This search examines 9 crystals of three elements for a band gap of 1.18 eV, with a tolerance of 0.10 eV. Each candidate is calculated individually with HSE06@PBE, using GPAW 26.7.0. The calculations were performed on structures that had been relaxed with LDA beforehand. Known values of the mean atomic mass are listed for each candidate in the table below.

| candidate | mean atomic mass (u) |
|---|---|
| CsGaF4 (I-4m2) | 46.4 |
| LiNbO3 (R-3c) | 29.6 |
| NbAlO4 (P-4m2) | 30.6 |
| Ga2BP3 (Cc) | 40.5 |
| Zn5Cd3S8 (Pm) | 57.5 |
| Mg3SeS2 (P-3m1) | 36.0 |
| In4AsP3 (Pmm2) | 78.4 |
| Zn2TeSe (P3m1) | 84.3 |
| Ga2InP3 (Cc) | 57.9 |

Among crystals of three elements, a higher mean atomic mass has in earlier results mostly gone with a smaller band gap, and the selection is guided accordingly.

NbAlO4 is calculated first. Its band gap is 4.37 eV. Since the result is too high, the search moves to a higher mean atomic mass. The candidate Ga2InP3, whose mean atomic mass is 57.9 u, gives 2.23 eV. As the result exceeds the target, the next candidate should have a higher mean atomic mass. In4AsP3, at 78.4 u, is chosen and yields 1.18 eV. The search among the crystals is therefore complete, with this crystal meeting the target of 1.18 eV.